## The electron affinity of CaCu2S2 (P-3m1) as a function of the thickness of a film with (11-20) faces

We determine, through calculations with PBEsol in SIESTA, the thickness of a film with (11-20) faces at which the electron affinity of CaCu2S2 (P-3m1) equals 2.402 eV within 0.005 eV. Runs were possible at 3.8, 7.7, 11.5 and 15.4 Å and at no other settings, which limits the question to these points.

The first run, at 3.8 Å, gives 2.231 eV. With the first run at a limit of the range and its value too low, the search could move in one direction only. It turned next to 7.7 Å, and the result was 2.341 eV. Since the last change was in the right direction but too small, we go further to 11.5 Å and obtain 2.389 eV. The previous step moved toward the target without reaching it, so we continue to 15.4 Å, which yields 2.402 eV. That is close enough to the target of 2.402 eV, and the search is complete after four runs.

The following table summarizes each of the runs described above, listed in the order they were made.

\begin{tabular}{lr}
\hline
thickness (Å) & electron affinity (eV) \\
\hline
3.8 & 2.231 \\
7.7 & 2.341 \\
11.5 & 2.389 \\
15.4 & 2.402 \\
\hline
\end{tabular}